Using SIESTA with vdW-DF-cx, candidates from 8 crystals that contain tantalum are calculated one by one until one has a minimum direct gap of 1.4 eV within 0.1 eV.

The mean nearest-neighbour distance of each candidate is known from earlier calculations, as listed below.

```
candidate   structure  mean nearest-neighbour distance (Å)
LiTaCu2Se4      P-42m                               2.4738
Ca2TaInO6      P4/mmm                               2.1265
LiTaCu2Te4      P-42m                               2.6315
Li2TaSbO6          R3                               1.9791
Cs3TaO8         I-42m                               1.9186
LiTaCu2S4       P-42m                               2.3458
Ta2O5            C2/c                               1.9013
TaNbO5           Cmcm                               1.9084
```

The choice is guided by earlier results for crystals that contain tantalum: where the mean nearest-neighbour distance is larger, the minimum direct gap is mostly smaller. With Ca2TaInO6 as the starting point, the result is 2.6 eV. Since the result exceeds the target, LiTaCu2Se4 follows, with a larger mean nearest-neighbour distance of 2.4738 Å, and yields 1.8 eV. Too high. Turning to a larger mean nearest-neighbour distance, the next candidate is LiTaCu2Te4 (2.6315 Å), which gives 1.3 eV. This crystal is the one sought, matching 1.4 eV. The search ends after three runs.